We determine the pressure at which NaCl (rock salt) has a minimum direct gap of 8.573 eV. The tolerance is 0.040 eV. Calculations use G0W0@PBE as implemented in VASP 6.6.1. The crystal structures were relaxed beforehand with PBEsol. Calculations are available only at 0, 2, 4, 6 and 8 GPa.

The first run, at 2 GPa, gives 8.331 eV.

The result lies below the target. A second run at 4 GPa is needed to find the direction. It yields 8.556 eV. This agrees with the target within the tolerance, and the search ends.